Using the unnamed code with PBEsol, I determine at which thickness of a film with (11-20) faces the mean nearest-neighbour distance of CaFeSO (P6_3mc) is 1.9877 Å, to within 0.0010 Å. I can run the calculations only at the following settings: 3.7, 5.6, 7.5 and 9.3 Å.

The first run, at 9.3 Å, gives 2.0108 Å. Because the starting setting was already at the edge of the range and its result was too high, the search can only move in one direction. I take 5.6 Å and obtain 2.0038 Å. I continue further in the same direction, to 3.7 Å. The result is 1.9870 Å. That meets the target of 1.9877 Å within the tolerance, and the search ends after three runs.